**Finding the biaxial strain in its plane that gives Mn2P2Te3S3 (single layer) a chosen film height**

At which biaxial strain in its plane does the film height of Mn2P2Te3S3 (single layer) reach 3.217 Å, within 0.008 Å? PBEsol calculations in GPAW answer this. Only 0, +1, +2 and +4 % are available as settings for the runs.

A first run at 0 % returns 3.279 Å.
The run at the extreme setting returns a value above the target. This leaves settings on one side only, and the next candidate there is +1 %. It yields 3.242 Å.
The last two runs, joined by a straight line, reach the target near +1.7 %. The run at +2 %, the nearest setting, returns 3.202 Å.
Between the neighbouring settings +1 % and +2 % the result passes the target 3.217 Å, but neither run lands within the tolerance. Of the two, +2 % gives the closer value, 3.202 Å. Interpolating linearly, we place the target at roughly +1.6 %.